### Setting the strain along [111] under uniaxial stress to reach a chosen uniaxial stress in Si3SnC4 (P-43m)

At which strain along [111] under uniaxial stress does the uniaxial stress of Si3SnC4 (P-43m) come to 2.371 GPa? We accept results within 0.500 GPa. The calculations use LDA in CP2K. Only the following settings are possible for the runs: -1, -0.5, +0.5 and +1 %.

At -0.5 %, the first run gives -2.377 GPa. It is known that more stretching needs more tensile stress. The current value is too low, so the next setting was +0.5 %. This run gave 2.334 GPa. This result is within the tolerance. The search took two runs in total.